Among 13 films that contain silicon, a crystal is sought whose ionisation energy is 5.7 eV ± 0.1 eV. Candidates are calculated one by one with PBEsol in CP2K 2026.2. Before the calculations reported here, each structure was relaxed using r2SCAN.

Values of band gap for the candidates, from earlier calculations:

| candidate | crystal structure | film | band gap (eV) |
|---|---|---|---|
| Si3Sn(11-20) | P3m1 | 4.0 Å, H-capped | 2.8 |
| SiSn(0001) | P-6m2 | 20.9 Å, H-capped | 0.2 |
| Sr2HfSiO6(110) | Fm-3m | 5.5 Å | 1.6 |
| Si3Ge2(001) | C2/m | 5.4 Å, H-capped | 2.2 |
| Li2SiO3(110) | Cmc2_1 | 9.3 Å | 4.3 |
| SiGeO4(001) | P-42_1m | 11.2 Å | 1.0 |
| SiO2(001) | C2/c | 3.4 Å | 4.8 |
| ZnSi2SnO6(001) | C2/c | 5.1 Å | 4.0 |
| Si2GeSnC2(100) | I-4m2 | 3.5 Å | 0.4 |
| SiGe2(001) | C2/c | 16.2 Å, H-capped | 0.7 |
| Ge2SiN4(010) | P2_1/m | 6.0 Å | 1.4 |
| CuSi2N3(110) | Cmc2_1 | 4.7 Å | 2.7 |
| Si5Sn(11-20) | P3m1 | 8.0 Å, H-capped | 1.2 |

Earlier results for films that contain silicon show that those with a larger band gap mostly have a higher ionisation energy. This guides the choice of the next candidate.

Starting with Si2GeSnC2(100), the calculated ionisation energy is 4.1 eV. Too low. Next: Si3Ge2(001), with a larger band gap (2.2 eV). Result: 5.3 eV. A linear estimate gives about 2.8 eV for the band gap required. Among the candidates not yet calculated, Si3Sn(11-20) is closest at 2.8 eV. Its result is 5.5 eV. Since the value lies below the target, Li2SiO3(110) is chosen for its larger band gap of 4.3 eV. It yields 5.7 eV. The target of 5.7 eV is met by Li2SiO3(110), at 5.7 eV, after four runs.